## Finding the strain along [100] under uniaxial stress that sets the density of CaZn2Cu3 (Cmmm)

The task is to find the strain along [100] under uniaxial stress at which CaZn2Cu3 (Cmmm) has a density of 6.149 g/cm³, within 0.008 g/cm³. Each trial is a PW91 calculation in SIESTA 5.4.2. The settings at which a run can be made are -3, -1.5, 0, +1.5 and +3 %, and none besides.

Starting at +3 %, the result is 6.099 g/cm³. Our value is too low at this stage. Since stretching a crystal usually lowers its density, the next setting to try is +1.5 %, and it gives 6.144 g/cm³. We are within the tolerance, so the search is complete.